The electron affinity of CdCl2 (R-3m) should come to 4.38 eV, within 0.02 eV. Runs with PBE+D3(BJ) in Quantum ESPRESSO 7.5 search for the number of layers that gives it. Settings are limited to 1, 2, 3 and 5 layers.

The first run, at 1 layer, gives 4.05 eV. The opening run took the outermost setting and fell short of the target. This leaves a single direction open. Moving to 2 layers gives 4.25 eV. Still short of the target, the search goes further to 3 layers: 4.33 eV. The step helped but was too small, so 5 layers is tried next and gives 4.39 eV. The target, 4.38 eV, is reached within tolerance, so the search ends here after four runs.

The runs described above are listed below in the order they were made.

```
layers  electron affinity (eV)
1                         4.05
2                         4.25
3                         4.33
5                         4.39
```